The question is at which strain along [11-20] under uniaxial stress the uniaxial stress of HfSe2 (CdI2 type) reaches -1.525 GPa, within 0.200 GPa. I answered it with calculations using LDA in GPAW 26.7.0. Settings other than -1.6, -0.8, +0.8 and +1.6 % could not be run, so only those values are covered.

A first run at -1.6 % yields -1.845 GPa. Given that more stretching needs more tensile stress and that the result is too low, -0.8 % is next. That run returned -0.933 GPa. In the end no available setting works. The target, -1.525 GPa, lies between the results of the neighbouring settings -1.6 % and -0.8 %, and both fall outside the tolerance. -1.6 % is closest, at -1.845 GPa, and a straight-line estimate between the two puts the target near -1.32 %.